We looked for the share of Pb replaced by Cd at which the in-plane Young's modulus of PbBr2 (single layer) comes to 16 N/m, give or take 1 N/m. All runs were done with PET-OMAD-S in UPET 0.3.1. We only have calculations at 0, 33.3, 66.7 and 100 %, so those are the settings to choose from.

At 66.7 %, the first result is 20 N/m.

Too high so far. To see which way the value moves, we add a run at 33.3 %, which gives 16 N/m. This lands within the tolerance around the target of 16 N/m, so no further runs are needed.